At which biaxial strain in the (0001) plane does the mean nearest-neighbour distance of SrAlSiH (P3m1) reach 2.118 Å, within 0.001 Å? I answer this with PBE calculations in CP2K. My calculations cover -2.25, -1.5, -0.75 and 0 % and nothing else.

At 0 %, the first result is 2.126 Å. The last result was too high. Since stretching a crystal usually moves its atoms apart, the target lies toward −0.75 %, and that run gave 2.118 Å. This falls within the tolerance, so I ended the search.